The task is to find, among 15 crystals of space group R-3m, a crystal whose volume per atom is 19.98 Å³ to within 0.80 Å³. I run PBE+D4 calculations in CP2K 2026.2 for one candidate after another. The table below gives the mean atomic mass of each candidate, which is known in advance.

| candidate | mean atomic mass (u) |
|---|---|
| KNaF2 | 25.0 |
| Bi2Te2Se | 150.4 |
| GaS | 50.9 |
| LiAlO2 | 16.5 |
| Li4SeS | 23.1 |
| SiC | 20.0 |
| Bi8Te9 | 165.9 |
| ZnCu | 64.5 |
| InAgO2 | 63.7 |
| ZnAu | 131.2 |
| Sr2HN | 47.6 |
| KLi6BiO6 | 27.6 |
| BaHgCl2F2 | 74.5 |
| Sr2NCl | 56.2 |
| As | 74.9 |

Among crystals of space group R-3m, a higher mean atomic mass mostly goes with a larger volume per atom, as earlier results show. This tells me which candidate to try.

I begin the search with LiAlO2 and obtain a volume per atom of 8.04 Å³. Too low, so the next candidate should have a higher mean atomic mass. I pick As, with 74.9 u, which gives 20.89 Å³. A straight line through the last two results puts the target at a mean atomic mass of about 70.8 u. Of the crystals left, BaHgCl2F2 comes nearest, with 74.5 u, and it gives 26.14 Å³. With BaHgCl2F2 the value moved the wrong way, which shows that the mean atomic mass is not the only thing that matters. The search goes on. To bring the value down, I go to a crystal with a lower mean atomic mass: KLi6BiO6 (27.6 u). It gives 11.02 Å³. Fitting a straight line through the two latest results, I estimate a mean atomic mass of about 55.4 u. No remaining crystal is closer than Sr2NCl, with 56.2 u, which gives 23.04 Å³. A linear estimate based on the last two results points to a mean atomic mass of about 48.9 u. With 47.6 u, Sr2HN is the closest candidate left. It gives 19.56 Å³. This crystal meets the requirement, so no further candidates need to be checked.